Calculations with optB88-vdW in SIESTA are used to find, among 10 crystals of space group R3m, one whose maximum zone-centre phonon frequency without LO shift equals 262.7 cm⁻¹ within 20.0 cm⁻¹. One candidate is calculated at a time.

Values of mean nearest-neighbour distance from earlier calculations are available for all candidates and are shown here.

```
candidate  mean nearest-neighbour distance (Å)
Cd2TeSe                                 2.7265
GaBN2                                   1.6684
Al2SeS                                  2.4227
GaInS2                                  2.4884
Cd2AsCl                                 2.6257
Zn4TeSe3                                2.4917
GaBAsP                                  2.1283
Cd2AsBr                                 2.6499
ZnCdSeS                                 2.4903
Cd2AsI                                  2.6911
```

In earlier results for crystals of space group R3m, the maximum zone-centre phonon frequency without LO shift was mostly lower when the mean nearest-neighbour distance was larger. This tendency is used to select among the candidates.

Cd2AsI is taken first. Its maximum zone-centre phonon frequency without LO shift comes out as 209.9 cm⁻¹.

This result is too low. A crystal with a smaller mean nearest-neighbour distance is therefore next. This is Cd2AsCl, with a mean nearest-neighbour distance of 2.6257 Å. It gives 205.2 cm⁻¹.

The result for Cd2AsCl moved away from the target, contrary to the rule of thumb. The mean nearest-neighbour distance therefore does not determine the outcome alone. Since the result is below target, ZnCdSeS is chosen for its smaller mean nearest-neighbour distance of 2.4903 Å. It gives 271.0 cm⁻¹.

This value lies within the tolerance, which identifies the crystal sought. The search stops after three runs.